The question is which share of Cd replaced by Zn gives CdTe (zinc blende) a band gap of 1.678 eV, within 0.040 eV. It was answered by calculations with HSE06 in VASP. The geometries used here come from an earlier relaxation with r2SCAN, not with the method that produced the tabulated values. Bear in mind that we can only look at 0, 25, 50, 75 and 100 %, since those are the settings for which runs can be done here.

A first calculation at 0 % yields 1.533 eV. The first run sat at one end of the available settings and its value came out too low. That leaves only the settings on one side, so the next run uses 50 %, which gives 1.763 eV.

A straight-line estimate through the last two runs lands at about 32 %. Since 25 % is the nearest available setting, that was run next, giving 1.659 eV. That meets the target within the tolerance, which ends the search after three runs.